Search over 11 crystals that contain oxygen for a mean nearest-neighbour distance of 1.851 Å, within 0.030 Å. One r2SCAN calculation per candidate, run in VASP.

Candidates with their known mean atomic mass:

```
candidate,structure,mean atomic mass (u)
TiSn3O8,P3m1,44
BaSr2Hf4PbO12,I4/mmm,71
LiCO2,P2_1/c,13
Na2InH4BrO4,P4/nmm,26
CaCdH2Cl2O2,P3m1,32
La2ScRuO6,I4/m,52
RbAgO,I4/mmm,70
Si3CO8,P3,19
Li3VO4,Pnma,17
CaTaNO2,P4/mmm,53
LiTaO2,P6_3/mmc,55
```

In earlier results for crystals that contain oxygen, mean atomic mass and mean nearest-neighbour distance mostly rise together: a higher mean atomic mass goes with a larger mean nearest-neighbour distance. The next candidate is chosen on that basis. The search starts at Na2InH4BrO4, which gives a mean nearest-neighbour distance of 1.421 Å. Too low. CaTaNO2, whose mean atomic mass is 53 u, is higher in mean atomic mass and gives 2.159 Å. A straight line through the last two results puts the target at a mean atomic mass of about 42 u. Nearest remaining: TiSn3O8 (44 u), which gives 1.865 Å. The result is close enough to 1.851 Å, and the search ends with this crystal.